### Finding the pressure at which Al3Cu2Pt (Fmm2) reaches a target density

In this protocol the pressure is varied until the density of Al3Cu2Pt (Fmm2), calculated with PBEsol in VASP, matches 8.19 g/cm³ within 0.02 g/cm³. Only the settings 0, 1.5, 3 and 4.5 GPa are admissible in the runs, which means that the search proceeds over these values alone.

We begin at 0 GPa, where the calculation yields 7.97 g/cm³. As the current result is too low and pressure raises the density, the search continues on the side this indicates, with 1.5 GPa. That run gives 8.06 g/cm³. The linear estimate from the last two runs places the target at roughly 3.7 GPa, so the next run is made at 3 GPa, the nearest setting available. It gives 8.14 g/cm³. A straight line through the last two runs reaches the target at about 3.9 GPa. The nearest available setting is 4.5 GPa, and there the calculation gives 8.22 g/cm³. The search ends without a setting that satisfies the tolerance. Settings 3 GPa and 4.5 GPa are neighbours and their results enclose the target of 8.19 g/cm³, yet both miss it by more than allowed. Interpolating linearly between them places the target near 3.9 GPa, while the closest actual result, 8.22 g/cm³, belongs to 4.5 GPa.